One candidate at a time, LDA calculations in Quantum ESPRESSO are used to find which of 10 films that contain silicon reaches an ionisation energy of 4.9 eV, to within 0.2 eV. Geometries: relaxed earlier with PBEsol.

From earlier calculations, the band gap is available for every candidate. These values are tabulated below.

```
candidate      crystal structure                    film  band gap (eV)
Al2Si2O7(001)                  –  9 Å, Al at the surface           4.73
SiC(10-10)              wurtzite         8.0 Å, H-capped           2.85
NaSi2N3(110)              Cmc2_1                  14.3 Å           3.19
Si3N4(0001)               P6_3/m                   4.4 Å           1.26
SiGeSn(100)                 C2/m        18.6 Å, H-capped           0.18
GeSiC2(11-20)                R3m         9.5 Å, H-capped           2.08
SiO2(0001)                P3_121                   7.3 Å           3.55
TiSiC2(11-20)             P6_3mc                   8.1 Å           0.60
SrCaSi(010)                 Pnma                   9.8 Å           0.28
SiGeO4(110)               I4_1md                   4.3 Å           3.12
```

In earlier results for films that contain silicon, the ionisation energy is mostly higher where the band gap is larger. This was taken as a guide for the search among films that contain silicon.

The search begins with SiGeO4(110), which gives 9.0 eV. Since the result is too high, SiGeSn(100) follows, its band gap being smaller at 0.18 eV. It gives 4.5 eV. Since the result is too low, TiSiC2(11-20) follows, its band gap being larger at 0.60 eV. It gives 4.6 eV. By the linear estimate, the band gap should be about 1.86 eV. Nearest among the remaining crystals: GeSiC2(11-20), 2.08 eV, giving 4.9 eV. This result meets the target of 4.9 eV, so the crystal sought has been found, after four runs.